## Hunting for a particular band gap among crystals that contain cadmium

Which of 11 crystals that contain cadmium has a band gap of 0.46 eV, to within 0.10 eV? To find out, the band gap is calculated for one candidate at a time with B3LYP in VASP 6.6.1. The crystal structures had already been relaxed with PBEsol before these calculations were made.

Each candidate comes with a known mean atomic mass, listed here:

| candidate | structure | mean atomic mass (u) |
|---|---|---|
| V2CdO6 | C2/m | 34.5 |
| CdHg2Te3 | P3m1 | 149.4 |
| Rb2CdICl3 | Immm | 73.8 |
| HfCdO3 | R3c | 67.8 |
| CdS | zinc blende | 72.2 |
| Cd2SnPb2S5 | R3m | 91.8 |
| CdO | wurtzite | 64.2 |
| Cd5Se2S3 | R3m | 81.6 |
| Mg2CdN2 | P-3m1 | 37.8 |
| BeCd2Te2Se | I-4m2 | 94.7 |
| Cd2TeS | P3m1 | 96.1 |

Previous results for crystals that contain cadmium suggest a useful rule: where the mean atomic mass is higher, the band gap is mostly smaller. The search makes use of this. Beginning with BeCd2Te2Se, we obtain a band gap of 2.19 eV. To bring the value down, the next choice has a higher mean atomic mass: CdHg2Te3, at 149.4 u, giving 0.41 eV. This is the crystal being sought, so the search ends here.